Among 11 crystals that contain carbon, the aim was to find one with a minimum direct gap of 2.26 eV within 0.20 eV. The minimum direct gap was calculated for one candidate at a time with PBEsol in GPAW 26.7.0. For each candidate, the formation energy was already available from earlier calculations and is listed here.

| candidate | structure | formation energy (eV/atom) |
|---|---|---|
| ZrC | zinc blende | −0.2359 |
| Si7GeC8 | F-43m | −0.1645 |
| CaMgC2O6 | R-3 | −2.2338 |
| Si2CO6 | C222 | −2.0878 |
| Sr2Li2TeC | Pmn2_1 | −0.3034 |
| RbC2N3 | Pbcm | −0.0853 |
| SrC2S2N2 | C2/c | −0.4495 |
| Ge2CO6 | C222 | −1.2725 |
| CaPbC2O6 | R-3 | −1.8824 |
| K2CaC2O6 | R-3m | −2.0854 |
| SiCO4 | P6_3 | −1.8050 |

Among crystals that contain carbon, earlier results showed that the minimum direct gap was mostly smaller where the formation energy was higher, and candidates were chosen accordingly.

The initial candidate, ZrC, gave a minimum direct gap of 0.48 eV. The value was below the target. A crystal with a lower formation energy, SrC2S2N2 at −0.4495 eV/atom, was calculated next and yielded 3.75 eV. The straight line through the previous two results reached the target at a formation energy of about −0.3522 eV/atom. Among those left, Sr2Li2TeC was nearest, at −0.3034 eV/atom, and its result was 0.59 eV. The search ended without a match. From the results obtained and the rule that guided the search, the formation energy of the wanted crystal was expected to lie between −0.4495 eV/atom and −0.3034 eV/atom, but none of the untried candidates fell in that range. The closest result was that of SrC2S2N2, at 3.75 eV.